# Finding the share of Ba replaced by Sr that gives Ba3PbO (Pm-3m) the wanted density

For Ba3PbO (Pm-3m), I'm looking for the share of Ba replaced by Sr that gives a density of 6.14 g/cm³ ± 0.03 g/cm³, using PBEsol in VASP 6.6.1. Calculations were possible at 0, 33.3, 66.7 and 100 %, and at no other settings.

First run at 33.3 %: 6.34 g/cm³. That's too high, and one run doesn't show which way to go, so the next is at 100 %. It gives 6.00 g/cm³.

Drawing a straight line through the last two results puts the target near 73 %. I ran the nearest setting, 66.7 %, and got 6.16 g/cm³. That meets the target of 6.14 g/cm³ within the tolerance. The search is finished.